This study seeks the biaxial strain in the (001) plane that brings the minimum direct gap of CoF2 (rutile) to 0.510 eV, within 0.004 eV, by means of PBE calculations with VASP 6.6.1. The crystal structures were relaxed beforehand with PBEsol. The set of settings at which runs were possible comprises -4.5, -3, -1.5 and 0 % and no others.

An initial calculation at 0 % yields 0.593 eV. A result that is too high at the outermost setting leaves only one direction open. The subsequent run therefore used -3 %, for which the value was 0.540 eV.

A linear estimate from the last two runs gives about -4.7 %. The nearest setting that can be used is -4.5 %, yielding 0.512 eV. The value thus meets the target of 0.510 eV within the stated tolerance, and the search ends here after three runs.